## The Debye temperature of crystals of three elements: locating a target value

We have 16 crystals of three elements. We look for one with a Debye temperature of 336.4 K, within 30.0 K. Each candidate is calculated separately with PET-OMAD-S, using UPET 0.3.1. From earlier calculations, each candidate has a known volume per atom. The table gives them.

| candidate | structure | volume per atom (Å³) |
|---|---|---|
| Si3SnO8 | Cmmm | 8.9 |
| Ti2AlB6 | R-3m | 8.4 |
| Ca2BrN | R-3m | 19.8 |
| HfNbC2 | P4/nmm | 11.6 |
| Sc3PbS4 | Pm-3m | 19.4 |
| Rb4ClF3 | Pm-3m | 26.4 |
| SrAl2H2 | P-3m1 | 16.0 |
| TaNbC2 | P4/nmm | 11.0 |
| Ge3TeSe2 | P2/m | 22.9 |
| Al2AsP | P2_13 | 19.8 |
| GeSn2C | P-4m2 | 21.6 |
| TaNb3Sb4 | Pmm2 | 20.7 |
| ScInN2 | P3m1 | 14.5 |
| SrPt2Si | P6_222 | 19.8 |
| In7CuAu4 | P-43m | 22.3 |
| Cu4IBr3 | P-43m | 22.9 |

Earlier results for crystals of three elements show that those with a larger volume per atom mostly have a lower Debye temperature. We use this to choose the next candidate.

The search begins with SrAl2H2, which gives 443.9 K.

We are too high. A crystal with a larger volume per atom should help. Sc3PbS4 has 19.4 Å³ and gives 340.0 K.

With 340.0 K, Sc3PbS4 meets the target. The search is over after two runs.